I wanted to find, among 10 crystals that contain magnesium, one with an effective hole mass of 0.53 mₑ give or take 0.08 mₑ. Each candidate was calculated in turn with mBJ in VASP 6.6.1. I took the crystal structures from an earlier relaxation with r2SCAN and did not relax them again.

I collected the band gap of the candidates from earlier calculations in this table:

```
candidate           band gap (eV)
Mg7ZnO8 (P2/m)              5.747
Mg3Zn2CdS6 (Pm)             3.677
MgSc2Se4 (spinel)           1.871
Mg2Zn3Cd3O8 (Pm)            2.249
Mg3ZnSi2Ge2N8 (P1)          4.330
MgZnCdO3 (Cmc2_1)           2.732
MgZn2CdO4 (P1)              2.662
Mg3Si2Ge2SnN8 (P1)          2.550
Y2Mg3P4 (P-43m)             2.025
Mg2SiGeO6 (R3)              6.803
```

For crystals that contain magnesium, earlier results show that those with a larger band gap mostly have a larger effective hole mass, so I used that to guide the choice.

For MgZn2CdO4, my first candidate, the effective hole mass is 1.31 mₑ. With the value too high, the next candidate is MgSc2Se4, with a smaller band gap (1.871 eV). It yields 0.56 mₑ. So this is the crystal I was looking for.